# Screening films with (101) faces for a chosen surface energy

I looked among 10 films with (101) faces for a surface energy of 0.83 J/m², within 0.06 J/m². The surface energy was calculated for one candidate after another, with SevenNet-l3i5 in SevenNet.

The following table shows, for every candidate, the mean nearest-neighbour distance known from earlier calculations.

```
candidate         crystal structure    film  mean nearest-neighbour distance (Å)
Ti2N(101)                    rutile   5.1 Å                               2.0171
Cr3B2(101)                   P4/mbm   6.3 Å                               1.9700
Ti2Co(101)                   I4/mmm  11.3 Å                               2.5135
NaMgSb(101)                  P4/nmm  11.8 Å                               2.9764
HfTaO4(101)                  P4/mmm   8.6 Å                               2.0777
Bi2TeO2(101)                 I4/mmm  11.3 Å                               2.4557
BaFe2P2(101)                 I4/mmm  10.8 Å                               2.4022
Sc2Co(101)                   I4/mcm   4.2 Å                               2.4352
In2Ni(101)                   I4/mcm   8.4 Å                               2.6237
Ca3Cu2Cl2O4(101)             I4/mmm  11.4 Å                               2.2325
```

I relied on a trend seen in earlier results for films with (101) faces: where the mean nearest-neighbour distance is larger, the surface energy mostly falls. The first candidate is NaMgSb(101), and its surface energy comes out as 0.50 J/m². Too low, so I looked for a smaller mean nearest-neighbour distance and took In2Ni(101) (2.6237 Å). The result is 0.55 J/m². The result lies below the target, so the next candidate was Bi2TeO2(101), with a smaller mean nearest-neighbour distance of 2.4557 Å. Its result is 0.31 J/m². The rule of thumb failed for Bi2TeO2(101), whose result moved away from the target. The mean nearest-neighbour distance is not the only factor, so I went on with the search. Since the result is too low, the next candidate has a smaller mean nearest-neighbour distance. I chose BaFe2P2(101) (2.4022 Å), which gives 1.03 J/m². That is too high, so I turned next to a crystal with a larger mean nearest-neighbour distance: Sc2Co(101), whose mean nearest-neighbour distance is 2.4352 Å. It gives 0.84 J/m². This is the crystal sought, with a value that matches 0.83 J/m² within the tolerance.